Searching films with (100) faces for a set ionisation energy

Of 16 films with (100) faces, we looked for one with an ionisation energy of 5.74 eV to within 0.10 eV, calculating the ionisation energy with PBEsol in SIESTA 5.4.2 for one candidate at a time.

Values of band gap for all candidates were already available from earlier calculations:

```
candidate,crystal structure,film,band gap (eV)
BaZrS3(100),Pnma,10.6 Å,0.865
Zn5Se4S(100),I-4m2,4.0 Å,2.883
AlPS4(100),I-4,11.1 Å,1.847
NaCuSe(100),P4/nmm,10.1 Å,0.209
Si3Sn(100),Pmma,"4.0 Å, H-capped",1.853
SiO2(100),rutile,4.2 Å,4.489
TiSiO4(100),Cmmm,6.3 Å,3.187
BaSrZr2O6(100),I-42m,11.6 Å,3.427
VBS4(100),I-4,5.0 Å,0.420
MgZn3O4(100),Imm2,8.6 Å,1.448
ZrHfO4(100),I-4m2,8.1 Å,3.835
TiO2(100),C2/m,11.7 Å,2.776
AlIn4As5(100),I-4m2,4.3 Å,1.580
Hf2Ti2SeO7(100),–,"12 Å, Se at the surface",1.263
LaNbSi2O8(100),I-4m2,10.3 Å,2.434
Si3Ge2C(100),Imm2,3.6 Å,0.786
```

Among films with (100) faces, earlier results had shown that the ionisation energy was mostly higher where the band gap was larger. We used this to pick candidates.

The search began with ZrHfO4(100), at 6.63 eV.

Too high: the next choice was Zn5Se4S(100), whose band gap was smaller at 2.883 eV. The result was 5.93 eV.

From a straight line through the two latest results, the target lay near a band gap of 2.625 eV. We took TiO2(100), at 2.776 eV, and obtained 7.44 eV.

The result for TiO2(100) moved away from the target, against the rule of thumb, so the band gap was not all that counted. The search went on. To bring the value down, we picked Hf2Ti2SeO7(100), with a smaller band gap of 1.263 eV, and obtained 5.97 eV.

The linear estimate pointed to a band gap of about 1.026 eV. Among the remaining candidates, BaZrS3(100) was nearest with 0.865 eV, and it gave 5.72 eV.

With this result the crystal was identified, and the search was complete.